We look for the thickness of a film with (100) faces at which the density of states near the Fermi level of AlNi (C2/m) equals 0.599 states/eV per atom, allowing a tolerance of 0.007 states/eV per atom. The answer comes from calculations with PBEsol in FLEUR. The crystal structures were relaxed beforehand with r2SCAN, a different method from the one used for the values here. Calculations are available only at the following settings: 5.3, 10.7, 16 and 21.4 Å.

Run one is made at 16 Å. It gives 0.578 states/eV per atom. That lies too low. To learn which way the value moves, a second run is made at 10.7 Å. It gives 0.597 states/eV per atom. This meets the target within the tolerance, and the search stops after two runs.